Using Quantum ESPRESSO with PBE, we searched for the thickness of a film with (110) faces that brought the ionisation energy of GaAs (zinc blende) to 4.952 eV, within a tolerance of 0.020 eV. Only the settings 4.1, 8.2, 12.2 and 16.3 Å were available for the calculations.

The first run, at 4.1 Å, gave 5.215 eV. With the first result too high at an end of the available range, all remaining candidates lay on a single side. 8.2 Å was tried next and gave 4.952 eV. The target of 4.952 eV was thus met within the tolerance, and no further runs were made.